The goal is to find the pressure at which the minimum direct gap for BaSnO3 (R-3) comes to 4.241 eV, within 0.020 eV. I ran mBEEF calculations in VASP 6.6.1 at several settings. Runs are limited to 0, 5, 10, 15 and 20 GPa, and no other settings are available.

I started at 0 GPa and got 3.915 eV. That first value was too low, and because it came from the setting at the edge of the range, there's just one direction left to try. 5 GPa came next and gave 4.109 eV. Drawing a straight line through the last two results puts the target at roughly 8.4 GPa. The closest available setting, 10 GPa, gives 4.246 eV. Good enough, as it's inside the tolerance, and the search ends there.

Here are all the runs described above, in the order I ran them:

```
pressure (GPa)  minimum direct gap (eV)
0                                 3.915
5                                 4.109
10                                4.246
```